### Worked example: the biaxial strain in the (0001) plane at which Sc2GaN3 (P-3m1) reaches a given minimum direct gap

Worked exercise: using PBEsol in PySCF 2.15.1, determine the biaxial strain in the (0001) plane for which the minimum direct gap of Sc2GaN3 (P-3m1) equals 1.958 eV to within 0.006 eV. We are restricted to the settings -1, -0.5, 0, +0.5 and +1 %, since runs are possible at these and at no others.

At 0 % the calculation gives 1.940 eV. We are below the target, but with only one point we cannot say which way to move. A run at -0.5 % gives 1.894 eV.

The direction was wrong, so +1 %, on the opposite side, comes next, giving 1.974 eV. A straight line through the last two runs reaches the target at about +0.70 %. The nearest available setting is +0.5 %, which gives 1.960 eV. We are within the tolerance, so the search is complete.